The question is at which strain along [0001] under uniaxial stress the density of Ba2MnSnO6 (P-3m1) comes to 5.736 g/cm³, within 0.004 g/cm³. It was answered by calculations with MACE-MPA-0 using MACE 0.3.16. Results can be obtained at -1, -0.5, 0, +0.5 and +1 %, and at no other settings.

The calculation at −0.5 %, the first of the series, gave 5.782 g/cm³.

The result up to this point was too high. This, together with the fact that stretching a crystal usually lowers its density, led to +0.5 % being calculated next, and 5.737 g/cm³ was obtained.

This lies within the tolerance, and the search was ended after two runs.